Let's find which pressure brings the lattice parameter a of HgTe (rock salt) to 6.0919 Å, within 0.0080 Å. The calculations use MACE-MPA-0 in MACE 0.3.16. Runs exist for 0, 1, 2, 3 and 4 GPa. Those are the only settings we can pick from.

Our first setting is 4 GPa, and it gives 6.0256 Å. The value so far is too low. We know that pressure usually shortens the lattice parameters, so the next setting should lie on the side that corrects this. That points to 2 GPa, which gives 6.0942 Å. This is close enough to the target of 6.0919 Å, and we can stop.